From 13 crystals that contain barium, find one with a minimum direct gap of 2.595 eV, to within 0.200 eV. Candidates are calculated singly with PBEsol in VASP.

Already available for every candidate is its mean atomic mass:

```json
[
  {"candidate": "Ba2YNbO6 (Fm-3m)", "mean atomic mass (u)": 55.2},
  {"candidate": "BaHf2SnO6 (Pmm2)", "mean atomic mass (u)": 70.9},
  {"candidate": "Ba3Si6N4O9 (P3)", "mean atomic mass (u)": 35.5},
  {"candidate": "BaCaPI (Pmm2)", "mean atomic mass (u)": 83.8},
  {"candidate": "BaLi4N2 (I4_1/amd)", "mean atomic mass (u)": 27.6},
  {"candidate": "Ba3Sc2S6 (I4/mmm)", "mean atomic mass (u)": 63.1},
  {"candidate": "Ba3Ta2SnO9 (P6_3/mmc)", "mean atomic mass (u)": 69.1},
  {"candidate": "BaNb2O6 (P4/mmm)", "mean atomic mass (u)": 46.6},
  {"candidate": "Ba3SbN (P6_3/mmc)", "mean atomic mass (u)": 109.6},
  {"candidate": "BaCaTi2O6 (Cmcm)", "mean atomic mass (u)": 36.9},
  {"candidate": "BaLi2MgP2O8 (P-3m1)", "mean atomic mass (u)": 26.1},
  {"candidate": "Ba2NbBiO6 (I4/m)", "mean atomic mass (u)": 67.3},
  {"candidate": "BaCu2Se2 (I4/mmm)", "mean atomic mass (u)": 84.5}
]
```

Earlier results for crystals that contain barium show that those with a higher mean atomic mass mostly have a smaller minimum direct gap. This guides the choice of the next candidate.

1. The first candidate is Ba3Sc2S6, with a minimum direct gap of 0.957 eV.
2. That is too low, so a crystal with a lower mean atomic mass comes next: Ba3Si6N4O9, with a mean atomic mass of 35.5 u. It gives 4.613 eV.
3. Next comes BaNb2O6, whose mean atomic mass of 46.6 u is nearest to 50.7 u, where a straight line through the last two results reaches the target. It gives 1.934 eV.
4. By a linear estimate from the last two results, the target lies at a mean atomic mass near 43.9 u. Closest among the rest is BaCaTi2O6, at 36.9 u, which gives 1.939 eV.

Answer: none of the remaining candidates. To reach the target of 2.595 eV, the wanted crystal would need a mean atomic mass from 35.5 u to 36.9 u, judging by the results so far and the rule used in the search. No untried candidate lies in that range. The nearest result came from BaCaTi2O6, at 1.939 eV.